**Searching among crystals of space group P31m for a target band gap**

Out of 8 crystals of space group P31m, we wanted the one whose band gap is 0.454 eV, give or take 0.050 eV. Each candidate was calculated in turn with LDA, using the unnamed plane-wave code.

Earlier calculations give the formation energy for every candidate, listed here:

| candidate | formation energy (eV/atom) |
|---|---|
| MgZn3Sn2Se6 | -0.5073 |
| MgZn3Be2Se6 | -0.7927 |
| MgZn3Cd2Se6 | -0.6950 |
| HfWCN | -0.8075 |
| Mg2Zn3CdSe6 | -0.8127 |
| Hf3W3C5N | -0.4002 |
| MgZn3Hg2Se6 | -0.5717 |
| MgZn3Pb2Se6 | -0.5394 |

For crystals of space group P31m, earlier results suggest a trend: the formation energy and the band gap tend to move in opposite directions, so those with a higher formation energy mostly have a smaller band gap. This guides which one to pick.

Starting with Hf3W3C5N, the calculated band gap is 0.000 eV. This is less than the target, which points toward a lower formation energy. MgZn3Sn2Se6, with -0.5073 eV/atom, gives 0.171 eV. Drawing a straight line through the last two points, the target should lie near a formation energy of -0.6845 eV/atom. The closest remaining candidate is MgZn3Cd2Se6 at -0.6950 eV/atom, which gives 0.995 eV. A linear estimate from the last two runs gives a formation energy of roughly -0.5718 eV/atom. The nearest crystal still available is MgZn3Hg2Se6 (-0.5717 eV/atom), with a result of 0.479 eV. This is close enough to the target of 0.454 eV, so the search ends here, after four runs.